A target band gap among crystals of three elements

Among 10 crystals of three elements, a crystal with a band gap of 1.09 eV within 0.10 eV is sought. The band gap is calculated for one candidate at a time, with HSE06+D3 in VASP.

Values of volume per atom from earlier calculations are available for all candidates. They are given below.

```
candidate  structure  volume per atom (Å³)
Bi2Te2Se        R-3m                  32.6
ZrTiS4          C2/m                  21.3
P8Se11S           P1                  26.3
H2C7S6           P-1                  16.2
ZrMo2O8        P-3m1                  16.4
H27SeC17         P-1                   8.4
GeH3F         P2_1/c                  13.7
MgSc2Se4        R-3m                  27.7
ZrSeS           P2/m                  24.6
ScSiTe3        P-31m                  30.9
```

For crystals of three elements, earlier results indicate that the band gap is mostly smaller where the volume per atom is larger. Candidates are chosen accordingly.

The first candidate is H2C7S6, with a calculated band gap of 2.13 eV. As the last value lies above the target, ZrTiS4, with a larger volume per atom of 21.3 Å³, follows. It yields 1.13 eV. This crystal is therefore the one sought, and the search ends after two runs.